Which of the crystals that contain lutetium has the wanted bulk modulus

Among 10 crystals that contain lutetium, I searched for one with a bulk modulus of 156.16 GPa, to within 3.00 GPa, calculating candidates one by one with SevenNet-0 in SevenNet. For reference, here is the formation energy of every candidate from earlier calculations.

| candidate | formation energy (eV/atom) |
|---|---|
| LuYSc2O6 (P-6m2) | -3.592 |
| LuAlGaInO6 (Cm) | -2.448 |
| LuMn2AlAs (I4mm) | -0.483 |
| BaNa3LuSe4 (P-43m) | -1.241 |
| LuGaIn2 (P4/mmm) | -0.377 |
| LaLuSn6 (P4/mmm) | -0.479 |
| LuGa3O6 (Cm) | -2.321 |
| Lu2HfSiO7 (Cm) | -3.436 |
| LuSc7Te (P-6) | -0.294 |
| LaLuTa2O8 (C2) | -3.287 |

For crystals that contain lutetium, earlier results suggest that the bulk modulus is mostly lower when the formation energy is higher. I pick the next candidate with this in mind.

The first candidate is LuGaIn2, and its bulk modulus comes out as 53.27 GPa.

Too low, so I move to a lower formation energy and pick LuYSc2O6 (-3.592 eV/atom). The result is 154.51 GPa.

I stopped here, since this crystal fits the target of 156.16 GPa.